For Ti3CrC2N2 (Cmmm), the task is to tune the strain along [100] under uniaxial stress until the uniaxial stress is -1.78 GPa to within 0.30 GPa. The calculations were done with SevenNet-l3i5 in SevenNet. For reference, the setup only allows runs at -1, -0.5, +0.5 and +1 %.

The first setting tried is +1 %, which gives 3.32 GPa. As the value is too high and more stretching needs more tensile stress, the search shifts to +0.5 %. That run gave 1.66 GPa.

A straight-line fit to the last two runs points to about -0.54 %. The nearest setting is -0.5 %, with a result of -1.66 GPa. This one is inside the tolerance, which ends the search.